# Which strain along [010] under uniaxial stress gives MgSiO3 (Cmcm) the wanted static permittivity

We searched for the strain along [010] under uniaxial stress that gave MgSiO3 (Cmcm) a static permittivity of 14.1, within 0.1. The calculations used r2SCAN+D4 in the unnamed plane-wave code. Runs were possible only at -1, 0, +1 and +2 %.

A first run at 0 % came out at 13.7. The result fell short. We needed a second point, so we ran at +2 %. The value was 14.6. A linear estimate put the target at about +0.9 %. The next run used +1 %, the nearest setting. Result: 14.1. The target of 14.1 was met at +1 %, with 14.1. That took three runs.